Target for Fe7Pt (Cmmm): a volume per atom of 11.59 Å³, within 0.03 Å³. I change the biaxial strain in the (010) plane and calculate each setting with PBEsol in VASP. The settings open to me are -2, -1, 0, +1 and +2 %, and nothing else.

First setting tried: 0 %. Result: 11.74 Å³. So far the result is too high. I know that stretching a crystal usually gives it more volume, so the next setting to try was -1 %. It gave 11.59 Å³. That matches 11.59 Å³ within tolerance. Done.